Our question is which of 12 crystals of space group P3m1 has a band gap of 2.6 eV, allowing a tolerance of 0.1 eV. We calculate the band gap with PBE0 in VASP 6.6.1, one candidate after another. The geometry of each crystal was taken from a previous relaxation, which used PBEsol as its method.

Before calculating anything, we collect the known mean atomic mass of every candidate in a table.

| candidate | mean atomic mass (u) |
|---|---|
| Cd4TeSe2S | 95.91 |
| Al2CS | 24.51 |
| Ga2InP3 | 57.86 |
| ScGaIn2N4 | 50.04 |
| Cd2HgSeS2 | 94.75 |
| AlGa3In2P6 | 54.30 |
| ZnCdSe2 | 83.93 |
| AlBPN | 20.69 |
| ScInN2 | 46.95 |
| La2LuYO6 | 63.77 |
| HgCdSe2 | 117.74 |
| LaCeO3 | 65.41 |

We can let earlier results guide the search. Among crystals of space group P3m1, those with a higher mean atomic mass have mostly shown a smaller band gap.

The first candidate is Al2CS, and the calculation gives a band gap of 3.2 eV. Since the result is too high, the next candidate should have a higher mean atomic mass. ScGaIn2N4, at 50.04 u, gives 2.7 eV. This crystal therefore meets the target of 2.6 eV within the tolerance, and the search stops after two runs.